A search among crystals that contain oxygen for a prescribed transverse speed of sound

The question addressed here is which of 10 crystals that contain oxygen has a transverse speed of sound of 3.305 km/s, within 0.080 km/s. The transverse speed of sound is calculated with SevenNet-l3i5+D3(BJ) in SevenNet 0.13.0, one candidate at a time. Earlier calculations provide the volume per atom for each candidate, as given in the following table.

```
candidate	structure	volume per atom (Å³)
Cs3RbO2	R-3m	33.8
ScGaIn2O6	P-3m1	12.4
NaLiTa2O6	P4/mmm	12.4
SiO2	P3_221	12.6
ScVPb2O6	Amm2	13.6
ZrGeO4	I4_1/amd	12.0
LaScTa2O8	P2	12.9
NaSn2BiO6	P4/mmm	13.3
LaTaSn2O6	C2/m	15.6
LuScO3	R-3c	13.1
```

The choice is guided by earlier results for crystals that contain oxygen, in which those with a larger volume per atom mostly have a lower transverse speed of sound.

The first candidate is NaSn2BiO6, whose transverse speed of sound comes out as 3.184 km/s.

As the value falls short of the target, the next candidate is chosen with a smaller volume per atom. This is ScGaIn2O6 (12.4 Å³), which yields 3.250 km/s.

The result matches the target of 3.305 km/s, so this is the crystal that was looked for.